Finding a wanted minimum direct gap among crystals of space group Cm

Using revTPSS in VASP, I calculate the minimum direct gap of one candidate at a time until one of 14 crystals of space group Cm reaches 2.29 eV, within 0.09 eV. All structures come from an earlier relaxation with r2SCAN.

The table below gives the mean atomic mass of each candidate, which is known in advance.

| candidate | mean atomic mass (u) |
|---|---|
| MgVAsO6 | 27 |
| Ge2Sb2Se5 | 87 |
| Al2InSb2As | 81 |
| AlGaInAs3 | 73 |
| Sc2Cd3SnO8 | 48 |
| Al2Ga3InSb6 | 92 |
| WSnO5 | 55 |
| Ge2Sb2Te5 | 114 |
| Ti2SnPb3O9 | 65 |
| Al2Ga3InN6 | 38 |
| Al2Ga3InP6 | 47 |
| Al2In4SbP5 | 66 |
| Al2Ga3InAs6 | 69 |
| Zn2CdTe2Se | 96 |

Earlier results on crystals of space group Cm link a higher mean atomic mass to a smaller minimum direct gap in most cases, and I rely on that when picking candidates.

The first candidate is Al2In4SbP5. Its minimum direct gap comes out as 0.25 eV.

The result lies below the target. Next I take MgVAsO6, with a lower mean atomic mass of 27 u, and obtain 2.37 eV.

This is the crystal I was looking for, so the search ends here.